## Crystals that contain molybdenum selected by their density

Among 9 crystals that contain molybdenum, we search for one whose density equals 4.78 g/cm³ to within 0.30 g/cm³. Each candidate is calculated in turn with PET-OMAD-S in UPET 0.3.1.

The known mean atomic mass of each candidate is shown below.

| candidate | mean atomic mass (u) |
|---|---|
| TaMoCN (R3m) | 75.7 |
| CaMgMo2N6 (Cm) | 34.0 |
| VMoO5 (I4mm) | 32.4 |
| TaMo3 (Cmmm) | 117.2 |
| RhMo (WC type) | 99.4 |
| MoSiGe (P2_1/m) | 65.6 |
| WMo2N3 (Cmc2_1) | 69.6 |
| TiAl4Mo (C2/m) | 42.0 |
| NbMoN2 (P6_3/mmc) | 54.2 |

For crystals that contain molybdenum, earlier results indicate that the density is mostly higher where the mean atomic mass is higher. This relation helps in choosing which candidate to try.

A first calculation on TaMo3 yields 12.28 g/cm³. This is too high, so a crystal with a lower mean atomic mass is chosen next: NbMoN2, with a mean atomic mass of 54.2 u. It gives 8.83 g/cm³. Since the value is too high, we move to a crystal with a lower mean atomic mass, namely VMoO5 at 32.4 u. Its result is 3.31 g/cm³. A straight line through the last two results puts the target at a mean atomic mass of about 38.2 u. Among the remaining candidates, TiAl4Mo comes nearest, at 42.0 u, and it gives 4.61 g/cm³. The search thus ends with this crystal, which matches the target of 4.78 g/cm³ within the tolerance. In total it took four runs.